**Biaxial strain in the (100) plane needed for a chosen volume per atom in GdYGe2 (Amm2)**

This search finds the biaxial strain in the (100) plane for which the volume per atom of GdYGe2 (Amm2) equals 23.631 Å³ within 0.020 Å³. Calculations: PET-OMat-S, UPET 0.3.1. We can only run the calculations at -0.5, 0, +0.5 and +1 %.

A first calculation at 0 % returns 23.465 Å³. So far the result is too low. We know that stretching a crystal usually gives it more volume. This points to +0.5 %, which gives 23.622 Å³. The result meets the tolerance. We stop here.